Which crystal fits? A target refractive index among crystals that contain aluminium

There are 12 crystals that contain aluminium to choose from. We look for one with a refractive index of 2.542, within 0.030. The refractive index is calculated with PBE in VASP, one candidate at a time. Earlier calculations give the band gap of every candidate. These values are listed below.

```
candidate    structure  band gap (eV)
Al5InN6             R3           2.83
Sc2Al3In3N8       Cmm2           1.55
Sc2AlInN4         P2/m           1.43
Ba2NbAlO6        Fm-3m           2.97
ScAl2GaO6        P-3m1           3.22
Al7InN8             Pm           2.52
TaAlO4            Cmmm           1.86
LaScAl2O6         Imm2           3.70
Al4AsP3          P-43m           1.31
Al4AsP3          P-4m2           1.42
Al3GaAs2P2          Pm           1.49
Ga3AlN4             Pm           2.22
```

We know something about crystals that contain aluminium from earlier results. When their band gap rises, their refractive index mostly falls. So a candidate with a larger band gap likely has a lower refractive index. We begin with ScAl2GaO6, which gives 1.990. Too low. We move to a smaller band gap and choose TaAlO4 (1.86 eV). The result is 2.158. This is too low. So we pick a crystal with a smaller band gap: Al4AsP3 (P-43m), with 1.31 eV. It gives 2.908. By a straight line through the last two results, we need a band gap of about 1.58 eV. Sc2Al3In3N8 has 1.55 eV, the nearest value left. Its result is 2.527. The tolerance is met. We have found the crystal we were looking for.